### Search over biaxial strain in its plane for the target mean nearest-neighbour distance of Pt3SeS5 (single layer)

This search looks for the biaxial strain in its plane at which the mean nearest-neighbour distance of Pt3SeS5 (single layer) comes to 2.3986 Å, within 0.0008 Å, using PBEsol in Quantum ESPRESSO 7.5. For this question, the workflow performs runs at 0, +0.75, +1.5 and +2.25 % and at no intermediate setting.

We start at 0 % and obtain 2.3873 Å.

The current result is too low, and stretching a crystal usually moves its atoms apart. The next run therefore uses +1.5 % and yields 2.3984 Å.

The target of 2.3986 Å is met within the tolerance, so no further run is needed.